# Finding a target minimum direct gap among crystals that contain cadmium

Which of 11 crystals that contain cadmium has a minimum direct gap of 2.596 eV, within 0.070 eV? To find out, the minimum direct gap is calculated with HSE06 in VASP for one candidate at a time. Before these calculations, the structures were relaxed with a different method, r2SCAN.

For every candidate we already know the mean atomic mass, as given in the following table.

\begin{tabular}{lr}
\hline
candidate & mean atomic mass (u) \\
\hline
Cd8Se5S3 (C2/m) & 86.9 \\
Zn3CdSeS3 (R3m) & 60.5 \\
HfCdO3 (I4/mcm) & 67.8 \\
Mg2Zn5CdO8 (Cm) & 38.5 \\
Zn2CdHg3S6 (P3m1) & 86.4 \\
CdS (rock salt) & 72.2 \\
ZnCd3SeS3 (Pm) & 72.2 \\
Cd2HgS3 (P3m1) & 86.9 \\
MgZnCd2O4 (Amm2) & 47.3 \\
Cd3TeS2 (P3m1) & 88.2 \\
ZnCd3Te3Se (R3m) & 108.0 \\
\hline
\end{tabular}

To guide the choice, we rely on earlier results for crystals that contain cadmium: in these, a higher mean atomic mass is mostly found together with a smaller minimum direct gap.

For ZnCd3SeS3, the first candidate, the calculation yields 2.239 eV.

This is too low, so the next candidate should have a lower mean atomic mass. We take HfCdO3, with a mean atomic mass of 67.8 u, and obtain 2.633 eV.

This is close enough to the target of 2.596 eV, so this is the crystal we set out to find.